Question: at what biaxial strain in the (0001) plane does the lattice thermal conductivity at 300 K of ScAlN2 (P3m1) reach 63.27 W/(m K), within 0.80 W/(m K)? I answered this with PBEsol calculations in Quantum ESPRESSO 7.5. The setting can only take the values -1.2, 0, +1.2 and +2.4 %.

The initial calculation at 0 % gives 69.11 W/(m K). Too high. With a single point the direction is unknown, so a second run at -1.2 %: 74.29 W/(m K).

A straight-line estimate through the last two runs gives about +1.4 %. Running the nearest setting, +1.2 %, yields 63.65 W/(m K). That is within the tolerance of the target, so the search stops here after three runs.